The pressure at which Si2Ge (Imm2) has a lattice parameter b of 11.6456 Å (tolerance 0.0050 Å) is determined from a series of PET-OMAD-S calculations with UPET 0.3.1. Calculations are available only at 0, 0.5, 1 and 2 GPa.

At 2 GPa, the calculation yields 11.5797 Å. It is known that pressure usually shortens the lattice parameters. As the value so far is too low, the search continued with 1 GPa. The result was 11.6242 Å. The straight line through the previous two results meets the target at roughly 0.52 GPa, so the next run is at 0.5 GPa, the closest setting available. It gives 11.6474 Å. This meets the target within the tolerance. No further runs were made.